Adjusting biaxial strain in the (001) plane to reach a target mean nearest-neighbour distance for MgZnO2 (Cmmm)

This search looks for the biaxial strain in the (001) plane at which the mean nearest-neighbour distance of MgZnO2 (Cmmm) equals 1.973 Å within 0.001 Å. Each run is a PBE calculation in the unnamed plane-wave code. The available settings are -1.6, -0.8, 0, +0.8 and +1.6 %. I cannot run the calculation at any other value.

Starting at -0.8 %, I get 1.966 Å.

So far the result has been too low. Stretching a crystal usually moves its atoms apart, which is why I chose +0.8 % for the next run. The result was 1.973 Å.

This result is close enough to the target of 1.973 Å, and I end the search after two runs.